### Candidates for a target work function among films with (0001) faces

Target: a work function of 4.0 eV, within 0.1 eV, among 9 films with (0001) faces. Each candidate is calculated separately with PBEsol in VASP 6.6.1. Table: mean nearest-neighbour distance of the candidates, from earlier calculations.

| candidate | crystal structure | film | mean nearest-neighbour distance (Å) |
|---|---|---|---|
| InC(0001) | P6_3/mmc | 10.0 Å | 2.2215 |
| Sb(0001) | R-3m | 14.7 Å | 2.9242 |
| Li2Mn(0001) | – | 15 Å, Mn at the surface | 2.8655 |
| ZnGa2(0001) | – | 7 Å, Ga at the surface | 2.6120 |
| La3Ce2(0001) | – | 15 Å, Ce at the surface | 3.4789 |
| GaFe3(0001) | P6_3/mmc | 6.2 Å | 2.4782 |
| MnFe2(0001) | P-3m1 | 4.8 Å | 2.2316 |
| Ag(0001) | P6_3/mmc | 11.7 Å | 2.8509 |
| Ru3Re(0001) | P6_3/mmc | 6.4 Å | 2.5749 |

In earlier results for films with (0001) faces, mean nearest-neighbour distance and work function mostly move in opposite directions, with a larger mean nearest-neighbour distance corresponding to a smaller work function. Candidates are chosen accordingly. The first candidate is Ag(0001). Its work function comes out as 4.6 eV. Above target, so the next choice is La3Ce2(0001), with a larger mean nearest-neighbour distance of 3.4789 Å. It yields 3.3 eV. Too low. Moving to a smaller mean nearest-neighbour distance, Sb(0001) (2.9242 Å) is calculated next and gives 4.3 eV. Search ended without a match. From the results obtained and the search rule, the wanted crystal should have a mean nearest-neighbour distance between 2.9242 Å and 3.4789 Å. No untried candidate falls in this interval. Closest result: Sb(0001), with 4.3 eV.